Searching among crystals that contain sulfur for a chosen effective electron mass

The task is to find, among 8 crystals that contain sulfur, one with an effective electron mass of 0.185 mₑ, give or take 0.020 mₑ. Candidates are calculated one by one with WC in FLEUR MaX-R8.1. Each structure had first been relaxed with PBEsol, a separate method from that used for the calculations themselves. For each candidate, the band gap has already been calculated. Those values are as follows.

| candidate | structure | band gap (eV) |
|---|---|---|
| Li2NbAgS4 | P-42m | 2.093 |
| NaLiS | P4/nmm | 3.114 |
| MgZn3Se2S2 | P3m1 | 1.659 |
| KYS2 | R-3m | 2.181 |
| BeCdSeS | R3m | 1.822 |
| CaPb3Se2S2 | R-3m | 0.602 |
| CsKS | P4/nmm | 2.388 |
| CuAg3S2 | Ibam | 0.699 |

Previous results for crystals that contain sulfur suggest a useful rule: where the band gap is larger, the effective electron mass is mostly larger too. The search makes use of this. Beginning with Li2NbAgS4, we obtain an effective electron mass of 1.123 mₑ. Too high, so we turn to a smaller band gap, choosing CaPb3Se2S2 (0.602 eV), which gives 0.167 mₑ. With that result, the search has found its crystal, after two runs.